At which biaxial strain in the (11-20) plane does the band gap of Cs4PbCl6 (R-3c) reach 4.179 eV, within 0.007 eV? We answer this with calculations using PBEsol in SIESTA. Before these calculations, the structures had been relaxed with PBE, which is a different method. Only the following settings can be used in a run: -2.4, -1.6, -0.8 and 0 %.

The first run, at -2.4 %, gives 4.134 eV.
The result of the first run, made at the edge of the range of settings, was below the target. This leaves settings on one side only. Of these, -0.8 % is run next, with the result 4.231 eV.
A straight line through the last two runs reaches the target at about -1.66 %. The nearest available setting is -1.6 %, and it gives 4.184 eV.
This is within the tolerance, so the search ends.